This section looks for the biaxial strain in the (010) plane that brings the band gap of Si3Ge3N8 (C2) to 2.471 eV within 0.010 eV. Each run is a PBE calculation in VASP. You can pick from 0, +0.75, +1.5 and +2.25 %, and no other settings are possible for the runs.

Our starting point is 0 %, with a result of 2.738 eV. The first run used the setting at one end of the range, and its result was already too high. That leaves only the settings on one side, so the next run uses +1.5 %, which gives 2.575 eV.

From the last two runs, a linear estimate puts the target at roughly +2.46 %. We run at +2.25 %, as close as we can get, and obtain 2.478 eV. That is close enough to 2.471 eV, and the search ends after three runs.